The question is which of these 8 crystals of space group Cmme that contain molybdenum has a density of 6.48 g/cm³, within 0.20 g/cm³. The density is calculated with PET-OMat-S in UPET, one candidate at a time. Here is the mean atomic mass for all candidates, which was known beforehand.

```
candidate  mean atomic mass (u)
WMo3                        118
WMoSi4                       65
TiMo                         72
FeMo                         76
VMoGe4                       73
VMoSi4                       43
WMo                         140
AlMo                         61
```

Earlier results for crystals of space group Cmme that contain molybdenum show that those with a higher mean atomic mass mostly have a higher density. That guides the choice of the next candidate.

First up is VMoSi4. Its density comes out at 5.41 g/cm³.

To bring the value up, the next candidate has a higher mean atomic mass: AlMo (61 u). The result is 6.47 g/cm³.

With this result inside the tolerance, the search is complete after two runs.